# Finding the strain along [110] under uniaxial stress at which CdSn3Pb2Te6 (P4/mmm) reaches a given transverse strain

The question is this. At which strain along [110] under uniaxial stress does the transverse strain of CdSn3Pb2Te6 (P4/mmm) reach 0.03 %, within 0.01 %? Calculations with PBEsol in Quantum ESPRESSO will answer it. Calculations are available only at the following settings: -1, -0.5, +0.5 and +1 %.

The first setting is -1 %. It gives 0.05 %.

The current value is too high. We recall that a crystal that is stretched in one direction usually shrinks across it. This points to -0.5 % as the next setting, and the calculation gives 0.03 %. This lies within the tolerance of the target, so the search ends.